Adjustment of strain along [11-20] under uniaxial stress to set the volume per atom of BN (P6_3/mmc)

The aim was to find the strain along [11-20] under uniaxial stress at which the volume per atom of BN (P6_3/mmc) reached 9.259 Å³, within 0.010 Å³. This was answered with GFN1-xTB calculations in tblite. No runs were possible between or beyond the listed settings, which were -2, -1, 0, +1 and +2 %.

A first run at -1 % gave 9.126 Å³.

The next setting, +1 %, was chosen on the side indicated by the fact that stretching a crystal usually gives it more volume, as the value so far was too low. It gave 9.253 Å³. With this the target was reached within the tolerance. The search took two runs in total.